The task here is to find the pressure at which the density of BaHfAl2O6 (P4/mmm) comes to 7.483 g/cm³, within 0.010 g/cm³. We answer it by calculation with CHGNet 0.3.0 in the chgnet package. Calculations are available only at the following settings: 0, 2.5, 5 and 7.5 GPa.

A first calculation at 2.5 GPa yields 7.332 g/cm³.

The value so far is too low. Since pressure raises the density, the next setting lies on the side that corrects this, and it is 5 GPa. It gives 7.418 g/cm³.

The last two runs, joined by a straight line, point to roughly 6.9 GPa. At 7.5 GPa, the nearest available setting, the result is 7.487 g/cm³.

This is close enough to the target, and no further run is needed.

The table below lists every run described above, in the order in which it was made.

<table>
<tr><th>pressure (GPa)</th><th>density (g/cm³)</th></tr>
<tr><td>2.5</td><td>7.332</td></tr>
<tr><td>5</td><td>7.418</td></tr>
<tr><td>7.5</td><td>7.487</td></tr>
</table>